## Searching over the biaxial strain in the (010) plane for a target density in ScNbPb2O6 (Pmm2)

The task is to find the biaxial strain in the (010) plane at which ScNbPb2O6 (Pmm2) has a density of 7.940 g/cm³, within 0.020 g/cm³. The calculations are carried out with SevenNet-l3i5 in SevenNet 0.13.0. Calculations are possible at -4.5, -3, -1.5 and 0 %, but not at any setting in between.

At 0 %, the first calculation gives 7.475 g/cm³. Our value is too low. It is known that stretching a crystal usually lowers its density, so the search continues with -3 %. This gives 7.773 g/cm³. A linear estimate from the last two runs puts the target at about -4.7 %. The nearest setting we can use is -4.5 %, giving 7.929 g/cm³. This result is close enough to the target, so no further runs are needed.